The search runs over 11 crystals of the CdI2 type. The target band gap is 1.93 eV, within 0.20 eV. One candidate at a time gets an rSCAN calculation in GPAW 26.7.0. The structures were relaxed beforehand. That was done with PBE+D3(BJ). We do know the mean atomic mass of every candidate. The table lists it:

| candidate | mean atomic mass (u) |
|---|---|
| VBr2 | 70.25 |
| NbS2 | 52.34 |
| HfSe2 | 112.14 |
| BeCl2 | 26.64 |
| SnSe2 | 92.22 |
| HfTe2 | 144.56 |
| PtTe2 | 150.09 |
| MgI2 | 92.70 |
| PtAs2 | 114.97 |
| HfS2 | 80.87 |
| ZrTe2 | 115.47 |

We can lean on earlier results for crystals of the CdI2 type. In those, the band gap is mostly smaller where the mean atomic mass is higher. So we pick candidates with that in mind.

The first candidate is SnSe2. Its band gap comes out at 0.60 eV. That is too low. So we want a crystal whose mean atomic mass is lower. We take VBr2, with a mean atomic mass of 70.25 u. It gives 2.05 eV. This meets 1.93 eV within the tolerance. So the search has found its crystal.